This memo sets out a search among 10 films with (010) faces for a net spin moment per atom of 0.338 μB within 0.080 μB, calculating one candidate at a time with PBE in VASP. The density of states near the Fermi level of each candidate is known from earlier calculations and is listed below.

```
candidate      crystal structure                     film  DOS within 0.2 eV of the Fermi level (states/eV per atom)
MoGeO4(010)                 Cmmm                    6.7 Å                                                       0.38
FeCoB(010)                  Pbcm                    5.0 Å                                                       1.06
Fe6CoPd(010)                   –   8 Å, Pd at the surface                                                       0.93
FeSb2(010)                     –  13 Å, Sb at the surface                                                       0.82
MnIrSi(010)                 Pnma                    3.9 Å                                                       0.84
Co3NiCu(010)                Imm2                    7.1 Å                                                       1.16
TiVO4(010)                  Cmmm                   13.1 Å                                                       0.37
CoNi3Pd2(010)               Amm2                    5.6 Å                                                       1.49
Co2Si(010)                  Pnma                    5.6 Å                                                       1.02
Fe5Ni(010)                  Cmmm                    6.0 Å                                                       1.19
```

Past results for films with (010) faces suggest that a higher density of states near the Fermi level mostly means a larger net spin moment per atom, and this is used to guide the search.

1. We began with FeCoB(010), which gives 1.124 μB.
2. The value exceeds the target. We therefore moved to FeSb2(010), whose density of states near the Fermi level is lower at 0.82 states/eV per atom, and obtained 0.405 μB.

This is the crystal sought, and the search ends after two runs.